Finding the biaxial strain in the (001) plane at which HfTiNb2N4 (Pmm2) reaches a target volume per atom

Find the biaxial strain in the (001) plane at which HfTiNb2N4 (Pmm2) has a volume per atom of 10.916 Å³, within 0.020 Å³. The runs use PET-MAD-S 1.6 in UPET. Only the settings -1.5, -0.75, 0, +0.75 and +1.5 % can be used for runs.

We begin at -0.75 % and obtain 10.652 Å³. With the value too low and given that stretching a crystal usually gives it more volume, the search moves to 0 %. Result: 10.740 Å³. By a straight line through the last two runs, the target lies at about +1.50 %. Running +1.5 %, the closest available, yields 10.921 Å³. The result meets the target 10.916 Å³ within the tolerance, so no further run is needed.